### Screening crystals of two elements for a set value of maximum zone-centre phonon frequency without LO shift

This report tracks a search among 9 crystals of two elements for a maximum zone-centre phonon frequency without LO shift of 463 cm⁻¹ within 20 cm⁻¹, using MS2 in VASP, one candidate per run.

For each candidate, the mean nearest-neighbour distance from earlier calculations is listed below.

| candidate | mean nearest-neighbour distance (Å) |
|---|---|
| SiPb (zinc blende) | 2.696 |
| InN (zinc blende) | 2.166 |
| TiAl (P4/mmm) | 2.801 |
| InSb (zinc blende) | 2.825 |
| SnO2 (rutile) | 2.062 |
| InP (zinc blende) | 2.557 |
| InAs (zinc blende) | 2.641 |
| MgB2 (P6/mmm) | 2.008 |
| InN (wurtzite) | 2.164 |

In earlier results for crystals of two elements, the maximum zone-centre phonon frequency without LO shift is mostly lower where the mean nearest-neighbour distance is larger. This is used to pick candidates.

The first candidate is InN (wurtzite), with a maximum zone-centre phonon frequency without LO shift of 563 cm⁻¹.

This is too high, so next is a crystal with a larger mean nearest-neighbour distance: InN (zinc blende), with 2.166 Å. It gives 458 cm⁻¹.

This is the crystal that was looked for, and the search ends.